For Ga4Sb3P (P-43m), which share of Ga replaced by Al gives a formation energy of -0.166 eV/atom? A result within 0.002 eV/atom counts. We find out with PBEsol in the unnamed code. The calculations can be done at 0, 25, 50, 75 and 100 %. No other settings are available.

At 75 %, the first run gives -0.177 eV/atom.

The result is too low. To see which way to go, we need a second run. At 50 % we get -0.166 eV/atom. That is within the tolerance, so the search stops here.